This entry searches 13 point defects in crystals that contain gallium for a change in volume per atom of 1.360 % within 0.100 %. Each candidate is calculated in turn with r2SCAN+D3(BJ) in VASP.

Earlier calculations give the distance to the site's neighbours of each candidate, listed below.

```
candidate   crystal structure                      defect  mean distance to neighbours (Å)
Ga4Se3S                  P3m1                    6.25% Si                           2.3769
Ga3InS4                  P3m1   I-doped, cell of 32 atoms                           2.9942
GaIn3TeSe3               P3m1                    8.33% Si                           2.4202
Ga2In2Se3S               P3m1  Zn-doped, cell of 32 atoms                           2.4222
Ga5Sb2AsP2                R3m                      20% Zn                           2.5540
GaInTe2                  P3m1                    5.56% Br                           2.8562
Ga3Se2S                  P3m1   P-doped, cell of 36 atoms                           2.2921
Ga4Te3Se                 P3m1                    6.25% Cd                           2.7032
AlGaIn2Te4               P3m1  Zn-doped, cell of 32 atoms                           2.6120
Ga2In2Te3S               P3m1                    12.5% Mg                           2.5858
Ga8Se5S3                 P3m1                    4.17% Si                           2.3676
Ga5SbAs4                  R3m  Zn-doped, cell of 30 atoms                           2.4405
GaTe                 P6_3/mmc   S-doped, cell of 32 atoms                           2.4047
```

Within point defects in crystals that contain gallium, earlier data link a larger distance to the site's neighbours with a larger change in volume per atom in most cases. This guides the choice, and the rule is not applied beyond point defects in crystals that contain gallium. The first candidate is S-doped GaTe, with a change in volume per atom of -1.887 %. Below target, so a larger distance to the site's neighbours is needed. GaInTe2 with 5.56% Br, at 2.8562 Å, gives -0.753 %. Too low: the search moves to a larger distance to the site's neighbours, choosing I-doped Ga3InS4 (2.9942 Å). The result is 3.144 %. Search ended without a match. The results so far and the search rule place the wanted crystal at a distance to the site's neighbours between 2.8562 Å and 2.9942 Å, but none of the untried candidates falls in that range. The closest result was that of I-doped Ga3InS4, at 3.144 %.